To find the strain along [001] under uniaxial stress giving Mo (bcc) a volume per atom of 15.99 Å³ (tolerance 0.02 Å³), a series of PET-MAD-S 1.6 calculations was run in UPET 0.3.1. Only the settings -2.4, -1.2, 0, +1.2 and +2.4 % can be run.

The first run, at -1.2 %, gives 15.72 Å³. Given that the present value is too low and that stretching a crystal usually gives it more volume, the appropriate next setting is +1.2 %. It gives 15.90 Å³. A straight line through the last two runs reaches the target at about +2.4 %. The nearest available setting is +2.4 %, which gives 16.00 Å³. This meets the target of 15.99 Å³ within the tolerance, and the search stops here.